We set out to find which of 9 crystals that contain cadmium has a band gap of 0.81 eV, within 0.05 eV, calculating the band gap with LDA in GPAW for one candidate at a time. The geometries entering these calculations come from an earlier relaxation with PBEsol. The following table lists the candidates together with their mean atomic mass, known in advance.

| candidate | structure | mean atomic mass (u) |
|---|---|---|
| Cd5HgS6 | P-3m1 | 80 |
| CdHg2 | I4/mmm | 171 |
| Y2In3Cd3 | P-6m2 | 107 |
| Mg5Zn3Cd2Te10 | Pm | 91 |
| Cd4SiGeO8 | P3m1 | 48 |
| CdSnO2 | Cm | 66 |
| CdNiTeSe | R3m | 94 |
| Mg3Cd5Hg2Se8S2 | Pm | 87 |
| CdSeO4 | Pmn2_1 | 43 |

Among crystals that contain cadmium, a higher mean atomic mass has generally gone together with a smaller band gap in earlier results, so the search was steered accordingly. Our starting point was CdNiTeSe, for which the calculation gave 0.00 eV. That was lower than wanted, so the search continued with Cd4SiGeO8, which has a lower mean atomic mass at 48 u. Its result was 0.98 eV. Drawing a straight line through the two most recent results points to a mean atomic mass of roughly 56 u. Among the candidates left, CdSnO2 lies closest, at 66 u, and its calculation returned 0.82 eV. That matches the target of 0.81 eV, and the search was complete.